Calculations with PBE in the unnamed code are used to search 14 crystals that contain titanium for one with a volume per atom of 16.898 Å³, within 0.500 Å³. Only one candidate is calculated at a time.

Values of mean atomic mass, already available for all candidates, are listed here.

```
candidate   structure  mean atomic mass (u)
TiAlC2         P4/mmm                 24.72
MgTi2GeO6          R3                 28.87
Ti3SiGe4        P-43m                 57.78
Li2TiCoO4         P-1                 23.08
Ti4Co3Ni        Im-3m                 53.37
Ti4V2MoN7         R3m                 34.81
Ca2TiPbO6      P4/mmm                 43.12
ZrTiO4         I4_1/a                 33.85
Zr2TiPb3O9       Amm2                 66.39
TiTaSi2            Pm                 71.25
TiSi3O8          Pmm2                 21.68
HfTiN2O            Cc                 54.07
TiSnS4           Imma                 49.14
ZrTi6MoS16       Immm                 41.14
```

The selection is guided by earlier results for crystals that contain titanium, in which a higher mean atomic mass mostly accompanies a larger volume per atom.

The first candidate chosen is TiSi3O8. Its volume per atom is calculated as 8.705 Å³. A value below the target calls for a crystal with a higher mean atomic mass. The choice falls on TiSnS4 (49.14 u), which yields 22.521 Å³. A straight-line estimate gives a mean atomic mass of approximately 37.96 u for the target. Of the candidates left, Ti4V2MoN7 lies nearest, at 34.81 u, and a value of 9.399 Å³ is found. If the last two results are joined by a straight line, the target corresponds to a mean atomic mass of roughly 43.00 u. Among those not yet calculated, Ca2TiPbO6 (43.12 u) is nearest, and the result is 13.519 Å³. On the basis of the results obtained and the rule used to guide the search, the required crystal is expected to have a mean atomic mass between 43.12 u and 49.14 u. None of the candidates not yet calculated falls within this interval. The closest value found is that of Ca2TiPbO6, 13.519 Å³, and the search is therefore ended after four runs.